### Target band gap in crystals of space group Cc

Goal: a band gap of 3.543 eV, within 0.300 eV, among 14 crystals of space group Cc. Method mBJ, program VASP, one crystal per run. Crystal structures were relaxed with PBE before these calculations. Mean atomic mass of each candidate, already known:

| candidate | mean atomic mass (u) |
|---|---|
| SiC2N4 | 15.45 |
| SiO2 | 20.03 |
| SiSnN2O | 38.16 |
| GaCuTeSe | 84.96 |
| GeCO4 | 24.77 |
| Al2GaSb3 | 81.49 |
| YInTe3 | 117.31 |
| Hf2SiN4 | 63.01 |
| ZrSiN2O | 32.66 |
| TiSiN2O | 23.99 |
| SiGeN2O | 28.95 |
| Na2In2GeS6 | 49.15 |
| Si3Ge3N8 | 29.59 |
| SiCO4 | 17.35 |

Earlier results for crystals of space group Cc show that a higher mean atomic mass mostly goes with a smaller band gap. This guides the choice of candidates here.

First candidate: Hf2SiN4. Band gap: 3.215 eV. Below target, so lower mean atomic mass next: Na2In2GeS6, mean atomic mass 49.15 u, gives 3.487 eV. This crystal fits. No further candidates checked.